# Selecting a crystal by band gap from among crystals that contain arsenic

Target: a band gap of 3.261 eV, within 0.060 eV, among 14 crystals that contain arsenic. Candidates are calculated sequentially with PBE+D3(BJ) in Quantum ESPRESSO. These calculations start from structures that had already been relaxed with PBE.

Below, the candidates are listed together with their mean atomic mass, which is known beforehand.

```json
[
  {"candidate": "Al6Sb2AsP3", "structure": "C2", "mean atomic mass (u)": 48},
  {"candidate": "Al2AsP", "structure": "R3m", "mean atomic mass (u)": 40},
  {"candidate": "Cs2CuAsCl6", "structure": "Fm-3m", "mean atomic mass (u)": 62},
  {"candidate": "Al4SbAs2P", "structure": "Pm", "mean atomic mass (u)": 51},
  {"candidate": "InAs", "structure": "zinc blende", "mean atomic mass (u)": 95},
  {"candidate": "Ga3SbAs2", "structure": "P3m1", "mean atomic mass (u)": 80},
  {"candidate": "Al4In3As3P4", "structure": "R3m", "mean atomic mass (u)": 57},
  {"candidate": "GaSb3As4", "structure": "R3m", "mean atomic mass (u)": 92},
  {"candidate": "In4As2PN", "structure": "P1", "mean atomic mass (u)": 82},
  {"candidate": "Al2InAsP2", "structure": "Cm", "mean atomic mass (u)": 51},
  {"candidate": "Ga4SbAsP2", "structure": "R3m", "mean atomic mass (u)": 67},
  {"candidate": "Ga5AsP3N", "structure": "Cm", "mean atomic mass (u)": 53},
  {"candidate": "CaAs2O6", "structure": "P-31m", "mean atomic mass (u)": 32},
  {"candidate": "Al6As2C3", "structure": "R-3m", "mean atomic mass (u)": 32}
]
```

Earlier results for crystals that contain arsenic show that those with a higher mean atomic mass mostly have a smaller band gap, and this guides the choice of the next candidate.

The first candidate is Al2AsP, with a calculated band gap of 1.409 eV. The result lies below the target. We therefore move to a lower mean atomic mass and try CaAs2O6 (32 u), which gives 3.281 eV. As this falls within the tolerance, the search ends with this crystal after two runs.